This search aims to find the biaxial strain in the (0001) plane at which SiC (P6_3mc) attains a minimum direct gap of 4.313 eV, to within 0.006 eV, using G0W0@PBE calculations in VASP. Before these calculations, the structures had been relaxed with PBE. Runs were possible at -3, -2, -1 and 0 % and at no other settings, which limits the question to these points.

Starting at −3 %, the calculation returns 4.193 eV. With the first run at a limit of the range and its value too low, the search could move in one direction only. It turned next to −1 %, and the result was 4.289 eV. The previous step moved toward the target without reaching it, so we continue to 0 %, which yields 4.314 eV. This lies within the tolerance, so the search ends here. Between the calculated points, a value of exactly 4.313 eV would correspond to about −0.04 %.